# Adjusting biaxial strain in the (10-10) plane to reach a target density in BaNi2P2O8 (R-3)

Target for this search: a density of 4.778 g/cm³ for BaNi2P2O8 (R-3), within 0.005 g/cm³, set by choosing the biaxial strain in the (10-10) plane. The runs are done with PBEsol in VASP. We can run the calculations at 0, +0.5, +1 and +1.5 %, and at no other settings.

A first run at 0 % comes out at 4.842 g/cm³. At present the value is too high. Physics tells us that stretching a crystal usually lowers its density, so +1 % comes next. Its result is 4.775 g/cm³. That is close enough to 4.778 g/cm³, and the search stops after two runs.